The goal: among 9 crystals that contain zinc, find a band gap of 1.831 eV. Within 0.090 eV is fine. The band gap comes from HSE06, run in the unnamed plane-wave code, candidate by candidate. We didn't relax the structures in this step. They'd been relaxed with PBEsol before. For each candidate we already know the mean atomic mass. Here it is:

\begin{tabular}{lr}
\hline
candidate & mean atomic mass (u) \\
\hline
ZnCdSn2O6 (R3) & 51.1 \\
V2ZnO6 (C2) & 29.3 \\
ZnCdSe2 (P3m1) & 83.9 \\
ZnCdTe2 (P-4m2) & 108.2 \\
Zn5Se2S3 (R3m) & 58.1 \\
Zn2As2O7 (C2/m) & 35.7 \\
ScZn2Te3H (P-6m2) & 79.9 \\
MgZnSn2O6 (R3) & 42.3 \\
Mg2ZnHg3O6 (C2/m) & 67.6 \\
\hline
\end{tabular}

Here is a useful trend. Among crystals that contain zinc, when the mean atomic mass is higher, the band gap is mostly smaller. Earlier results show this. We follow it.

1. Start with Zn5Se2S3. It comes out at 2.744 eV.
2. Above target. Next is ZnCdSe2, whose mean atomic mass is higher, at 83.9 u. We get 1.794 eV.

That matches 1.831 eV. This is the one. It took two runs.